The aim is to find, among 10 films with (110) faces that contain palladium, a crystal with a net spin moment per atom of 1.4 μB within 0.1 μB. Candidates are calculated one after another with PBEsol in Quantum ESPRESSO. For each candidate, the density of states near the Fermi level is already available from earlier calculations.

| candidate | crystal structure | film | DOS within 0.2 eV of the Fermi level (states/eV per atom) |
|---|---|---|---|
| Fe3Pd(110) | Fm-3m | 6.2 Å | 1.0 |
| Ni4PdPt(110) | – | 8 Å, Pd at the surface | 1.7 |
| CoNiPd2(110) | Pmmm | 4.3 Å | 1.5 |
| Fe2PdRu(110) | P4/mmm | 8.4 Å | 1.4 |
| Co3Pd2(110) | I4/mmm | 3.7 Å | 1.3 |
| FePd(110) | P4/mmm | 9.4 Å | 0.9 |
| MnPd(110) | CsCl type | 13.0 Å | 0.5 |
| Fe2PdPt(110) | Pmmm | 6.5 Å | 0.9 |
| Co5Pd2(110) | – | 9 Å, Pd at the surface | 1.1 |
| Co3PdPt2(110) | – | 11 Å, Pd at the surface | 1.3 |

For films with (110) faces that contain palladium, earlier results suggest that the density of states near the Fermi level and the net spin moment per atom tend to move in opposite directions. Candidates with a higher density of states near the Fermi level are therefore expected to have a smaller net spin moment per atom.

Calculating MnPd(110) first gives a net spin moment per atom of 2.2 μB.

This is too high, so a crystal with a higher density of states near the Fermi level is tried next: Fe3Pd(110), whose density of states near the Fermi level is 1.0 states/eV per atom. It gives 2.2 μB.

The result lies above the target. The next candidate therefore has a higher density of states near the Fermi level: CoNiPd2(110), at 1.5 states/eV per atom, which gives 0.8 μB.

This is too low, so a crystal with a lower density of states near the Fermi level is tried next: Co5Pd2(110), whose density of states near the Fermi level is 1.1 states/eV per atom. It gives 1.4 μB.

This crystal meets the target within the tolerance, which ends the search after four runs.